We sought, among 8 crystals of space group I-4m2, one with a formation energy of -0.2962 eV/atom, within 0.0600 eV/atom. The formation energy was calculated for one candidate at a time, using PBE in CP2K 2026.2.

Earlier calculations provide the volume per atom for every candidate, as given below.

```
candidate  volume per atom (Å³)
In3AsN2                  20.156
HfCoPtSi2                14.685
HfSeSN2                  15.979
LaV2BiO8                 15.326
NiPtSi                   14.256
AlGaAsN                  16.658
GaInGeS4                 20.869
HfTi2TaN4                10.380
```

Among crystals of space group I-4m2, a larger volume per atom has mostly gone with a higher formation energy in earlier results. The search was guided by this relation.

We began with In3AsN2, whose formation energy comes out as 0.1344 eV/atom.

Being too high, the value calls for a smaller volume per atom. For AlGaAsN, with 16.658 Å³, the result is -0.3217 eV/atom.

With this result within the tolerance, the crystal meets the target of -0.2962 eV/atom, and no further candidates were examined.